Search over pressure for MoTe4Br (P-1), target band gap 0.70 eV within 0.02 eV, using PBE+D3(BJ) in VASP 6.6.1. Runs are possible only at 0, 1, 2 and 4 GPa.

Start at 2 GPa, giving 0.47 eV. The result is too low. To find the direction, a run at 4 GPa follows: 0.31 eV.

A straight line through the last two runs reaches the target near -0.9 GPa. The nearest available setting is 0 GPa, which gives 0.71 eV. Done: 0 GPa gives 0.71 eV, close enough to 0.70 eV, in three runs.